## Finding the strain along [001] under uniaxial stress that gives In2CdTe4 (I-4) a target volume per atom

For In2CdTe4 (I-4), the strain along [001] under uniaxial stress is varied until the volume per atom reaches 34.63 Å³ within 0.01 Å³. All runs use PBEsol in the unnamed code. Runs are available only at the following settings: -0.8, 0, +0.8 and +1.6 %.

Starting at 0 %, the run returns 34.48 Å³.

The result is too low, and because stretching a crystal usually gives it more volume, the search moves to +1.6 %. This run gives 34.63 Å³. This is within the tolerance of the target, and the search ends after two runs.